Which of 11 crystals that contain carbon has an elastic constant C33 of 284 GPa, within 20 GPa? I calculate the elastic constant C33 with PBE in CP2K 2026.2, one candidate at a time. I start from the formation energy of each candidate, known from earlier calculations:

```
candidate        formation energy (eV/atom)
GePb2C (P3m1)                         1.013
GePb2C (P-4m2)                        1.028
NbSiC2 (P-4m2)                        0.221
HfTiC2 (P4/mmm)                      -0.941
ZrHfCN (P4/mmm)                      -1.487
TiNbPC (P4/mmm)                      -0.584
HfSiC2 (R3m)                         -0.089
HfNbCN (P4/mmm)                      -1.210
SiSnC2 (I-42d)                        0.343
K2PtC2 (P-3m1)                       -0.144
HfTaC2 (P4/mmm)                      -0.923
```

Earlier results on crystals that contain carbon link a higher formation energy to a lower elastic constant C33 in most cases, and I rely on that when picking candidates. I start with HfSiC2, whose elastic constant C33 comes out as 360 GPa. To bring the value down, I go to a crystal with a higher formation energy: NbSiC2 (0.221 eV/atom). It gives 308 GPa. The linear estimate from the last two results is a formation energy of about 0.364 eV/atom. Among the remaining crystals, SiSnC2 with 0.343 eV/atom is nearest, and its result is 275 GPa. So this is the crystal the search was after, and I stop here.